The 13 crystals of four elements considered here are calculated one at a time with r2SCAN in VASP 6.6.1, until one gives an effective hole mass of 0.42 mₑ within 0.05 mₑ. The table below lists the band gap for each candidate, taken from earlier calculations.

```
candidate     structure  band gap (eV)
K6NbPSe8             R3           2.24
AlGa2SbAs2         Imm2           0.84
Ga3InAsP3            Cm           1.37
CuSi2SnO6          C2/c           0.50
Al2InAsP2            Cm           1.84
Cs4GePb3Br12      Im-3m           1.69
La2LuAlO6          C2/m           4.26
AlIn6As6P            Cm           0.46
MgPb2Te2Se       I4/mmm           1.01
Al2GaSbAs2        I-4m2           1.33
ZrHfGe2O8           P-1           3.25
AlGa4In3N8           Pm           1.15
Ba3SrTi2O8         Amm2           2.27
```

Within crystals of four elements, earlier work shows that a larger effective hole mass is mostly found together with a larger band gap, and candidates are chosen accordingly.

The search begins with K6NbPSe8, which gives 1.33 mₑ.

With the result above the target, AlGa2SbAs2 follows, having a band gap of 0.84 eV, which is smaller. Its result is 0.14 mₑ.

A straight line through the last two results puts the target at a band gap of about 1.17 eV. Of the candidates left, AlGa4In3N8 comes nearest (1.15 eV), and it gives 0.41 mₑ.

That result is within the tolerance, and this crystal is therefore the one sought.